Finding a suitable ionisation energy among films that contain silicon

This example shows how to search 16 films that contain silicon for an ionisation energy of 6.0 eV, to within 0.1 eV, by calculating the ionisation energy of one candidate at a time with LDA in GPAW. Before these calculations, the crystal structures were relaxed with a different method, r2SCAN.

Earlier calculations provide the following values of the band gap for the candidates.

```
candidate	crystal structure	film	band gap (eV)
K2SiF6(110)	Fm-3m	8.6 Å	6.523
ZrSiC2(11-20)	R3m	9.9 Å	0.713
Si3Sn(001)	Cmcm	6.0 Å, H-capped	1.367
TiSi3C4(11-20)	P3m1	7.8 Å	0.755
SiGe2(100)	C2/m	17.8 Å, H-capped	0.823
Si3Ge4C(11-20)	P3m1	3.7 Å	0.719
Si6GeC(010)	Cm	3.7 Å	0.681
SiGe(110)	zinc blende	9.9 Å, H-capped	1.083
Si3N4(0001)	P6_3/m	4.4 Å	1.300
SnSiO4(010)	Cmmm	12.9 Å	1.484
Si3Ge(010)	Pmc2_1	20.1 Å, H-capped	0.465
Si2Sn(100)	I-4m2	4.1 Å, H-capped	1.275
Si4GeSn(010)	Imm2	6.0 Å, H-capped	1.000
MgSiO3(001)	C2/c	4.9 Å	3.376
CdSiTeC(11-20)	R3m	7.8 Å	0.672
CuSiAsS(11-20)	R3m	3.8 Å	1.279
```

We can use earlier results for films that contain silicon here: those with a larger band gap mostly have a higher ionisation energy, so this guides the choice.

We begin with ZrSiC2(11-20), which gives an ionisation energy of 3.9 eV. We are below the target, so we go to MgSiO3(001), whose band gap is larger at 3.376 eV. This gives 6.1 eV. The result is near enough to 6.0 eV, and this crystal is the one we wanted.